This search concerned the strain along [001] under uniaxial stress needed for Al2Ga2SnO8 (C2/m) to reach a volume per atom of 11.10 Å³, within 0.01 Å³. The volume per atom was calculated with PET-OMAD-S, using UPET. Runs were possible at 0, +1, +2 and +3 % and at no intermediate or further settings.

Starting at 0 %, the first result was 11.01 Å³. The result up to this point had been too low. As stretching a crystal usually gives it more volume, +1 % lay on the side that should correct this, and it gave 11.05 Å³. Drawing a straight line through the last two results placed the target near +2.2 %. The closest setting available was +2 %, and it gave 11.06 Å³. Since the last step had not gone far enough, the search continued in the same direction to +3 %, which gave 11.09 Å³. The result lay within the tolerance of the target, so the search for 11.10 Å³ was complete after four runs.